We ask at which pressure the change in volume per atom of InCd2Ag4Pd (R-3m) reaches -6.1 % within 0.2 %, and answer this with PBE calculations in VASP. We compute this quantity only at 1.5, 3, 4.5 and 6 GPa.

Starting at 3 GPa, we obtain a value of -3.3 %. This lies above the target, and one point cannot show how the value changes, so a second run follows at 4.5 GPa. It gives -4.7 %. From a linear estimate, the target lies at about 6.0 GPa. The nearest setting we can use is 6 GPa, and it yields -6.0 %. With this value inside the tolerance around the target of -6.1 %, the search concludes.

The table below lists all runs described above in the order in which we performed them.

| pressure (GPa) | change in volume (%) |
|---|---|
| 3 | -3.3 |
| 4.5 | -4.7 |
| 6 | -6.0 |